I looked for a crystal among 10 crystals that contain gallium with a band gap of 4.19 eV within 0.20 eV, calculating one candidate at a time with LAK in VASP. The structures used here were relaxed beforehand with r2SCAN.

Each candidate's mean atomic mass is known beforehand and listed here.

```
candidate    structure  mean atomic mass (u)
GaIr              Pnma                130.97
GaCuSi2O6           R3                 28.54
GaInN2           P-6m2                 53.14
AlGaIn2As4          Cm                 78.25
Al2GaN3           C222                 27.62
GaAlN2              Cm                 31.18
AlGa3Bi2As2       Cmm2                100.49
GaInAsN         Pmc2_1                 68.37
GaInB2As4       P4/mmm                 63.23
GaHgRe2         P4/mmm                160.68
```

For crystals that contain gallium, earlier results show a smaller band gap mostly in those with a higher mean atomic mass. The search follows this.

1. First candidate: GaIr, giving 0.00 eV.
2. The value is too low, so a lower mean atomic mass is needed. Al2GaN3, at 27.62 u, gives 4.27 eV.

This is the crystal in question. The search is finished after two runs.